The question is at which thickness of a hydrogen-capped film with (10-10) faces the band gap of Si (P6_3/mmc) reaches 1.73 eV, within 0.03 eV, and HSEsol calculations in VASP are used to find it. The crystal structures were relaxed beforehand with PBEsol. Runs are only possible at 6.6, 10, 13.3 and 16.6 Å, so the answer has to come from one of those settings.

The first run, at 13.3 Å, gives 1.29 eV. The value is below the target. With only one run there is no way to know which direction helps, so a second calculation at 10 Å follows and yields 1.44 eV. The change was in the right direction, though not enough of it, so the next run continues to 6.6 Å. The result is 1.72 eV. That meets the target within the tolerance, so we can stop here.

The table below lists every run from the steps above, in the order they were carried out.

| thickness (Å) | band gap (eV) |
|---|---|
| 13.3 | 1.29 |
| 10 | 1.44 |
| 6.6 | 1.72 |